### Locating a target change in volume per atom for HfO2 (P4_2/nmc) by scanning the pressure

For HfO2 (P4_2/nmc), the pressure giving a change in volume per atom of −4.263 % within 0.200 % is sought through PET-OMAD-S calculations in UPET. Runs are available at 2.5, 5, 7.5 and 10 GPa and at no intermediate values.

A first calculation at 2.5 GPa returns −1.362 %. Here the first setting, taken from one end of the range, gave too high a result. Consequently, the search moves to 5 GPa, which gives −2.597 %.

The linear estimate from the last two runs is about 8.4 GPa. At 7.5 GPa, nearest to it, the result is −3.695 %. Since the previous step did not go far enough, 10 GPa is tried and returns −4.662 %. Since neither 7.5 GPa nor 10 GPa gives a result within the tolerance, no setting is found, even though these neighbours bracket the target of −4.263 %. The closest is 10 GPa, at −4.662 %. By linear interpolation, the target corresponds to about 9.0 GPa.